Share of Ga replaced by Al needed for a given formation energy in Ga5InN6 (Cm)

We look for the share of Ga replaced by Al that brings the formation energy of Ga5InN6 (Cm) to -0.92 eV/atom, within 0.04 eV/atom, using PBEsol calculations in the unnamed code. Only the settings 0, 20, 60, 80 and 100 % are available for runs.

First run: 20 %, giving -0.60 eV/atom.

Since the value is too high and the direction is not yet known, the next run is at 0 %. It gives -0.46 eV/atom.

A straight line through the last two runs reaches the target at about 66 %. The nearest available setting is 60 %, which gives -0.90 eV/atom.

The result is close enough to -0.92 eV/atom, and the search is complete after three runs.